## The mean nearest-neighbour distance of AlGaAu6F12 (R-3m) as a function of pressure

Using PBEsol in Quantum ESPRESSO, I searched for the pressure that brings the mean nearest-neighbour distance of AlGaAu6F12 (R-3m) to 2.0335 Å, within 0.0040 Å. The available settings are 0, 5, 10 and 20 GPa. No runs are possible between or beyond these values.

I began with a run at 10 GPa and got 1.9910 Å. The value so far is too low. Since pressure usually brings the atoms closer together, I moved to 5 GPa, which gave 2.0109 Å. A linear estimate from the last two runs points to about -0.7 GPa. I used 0 GPa, the closest available setting, and it gave 2.0354 Å. Since this lies within the tolerance, no further runs were needed. The search took three runs in total.